Crystals of three elements screened for a given minimum direct gap

Among 13 crystals of three elements, one with a minimum direct gap of 1.60 eV, within 0.10 eV, was sought. Each candidate was calculated in turn with PBE in GPAW 26.7.0. These calculations used structures relaxed previously with PBEsol. Known values of the mean atomic mass for the candidates were as follows:

| candidate | mean atomic mass (u) |
|---|---|
| Cu4BrN (P-43m) | 58.02 |
| LiAgCl2 (R-3m) | 46.43 |
| Lu2Hf2O7 (Fd-3m) | 74.45 |
| AlPO4 (P3_221) | 20.33 |
| Ag6ICl5 (Cmmm) | 79.28 |
| Ag5Br2Cl3 (Immm) | 80.55 |
| SrZrO3 (Imma) | 45.37 |
| ScBiO3 (P3m1) | 60.39 |
| AlGa3P4 (Pmm2) | 45.01 |
| ZrGeO4 (Pmn2_1) | 37.98 |
| MgZn2O3 (R3) | 33.84 |
| Cd3SeS2 (P3m1) | 80.05 |
| GePb2Te3 (P3m1) | 144.97 |

The candidates were ordered using earlier results for crystals of three elements: in those, a higher mean atomic mass mostly meant a smaller minimum direct gap.

The search began with Ag5Br2Cl3, which gave 0.89 eV. The result was too low. Next came ScBiO3, with a lower mean atomic mass of 60.39 u, which gave 1.43 eV. By a straight line through the last two points, the target lay at a mean atomic mass of about 54.04 u. Among the remaining candidates Cu4BrN was nearest (58.02 u) and gave 0.90 eV. With Cu4BrN, the result moved away from the target despite its mean atomic mass. The rule of thumb did not hold here, and the search went on. Since the value fell short of the target, AlGa3P4, with its lower mean atomic mass of 45.01 u, was taken next, giving 1.64 eV. This was the crystal that was sought, and the search stopped after four runs.